Selecting from crystals of space group P4_2/mnm by formation energy

The task is to find, among 11 crystals of space group P4_2/mnm, the one with a formation energy of -1.25 eV/atom within 0.05 eV/atom. Calculations with PBE+U in VASP treat the candidates one by one.

For each candidate, the volume per atom is already known from earlier calculations:

```
candidate    volume per atom (Å³)
Ta2CoO6                      11.8
Ni2MoO6                      10.5
Rb2Zn2Co4O7                  13.9
TiCr2O6                      10.2
Cs2Zn2Co4O7                  14.5
NaFeAg2O3                    14.5
V2BiO6                       12.0
Rb4K2Ni2O5                   21.9
K2Zn2Co4O7                   13.5
Mn3O2F4                      12.4
K2NaVO3                      17.5
```

Earlier results for crystals of space group P4_2/mnm show that those with a larger volume per atom mostly have a higher formation energy. This guides the choice of candidates.

1. Ni2MoO6 comes first and gives -1.36 eV/atom.
2. Since the value lies below the target, the search picks Ta2CoO6, whose volume per atom of 11.8 Å³ is larger. It gives -2.92 eV/atom.
3. Contrary to the rule of thumb, the value for Ta2CoO6 lies further from the target, so other factors besides the volume per atom play a part. Since the value lies below the target, the search picks Rb4K2Ni2O5, whose volume per atom of 21.9 Å³ is larger. It gives -1.24 eV/atom.

The search ends here, after three runs, with this crystal as the answer.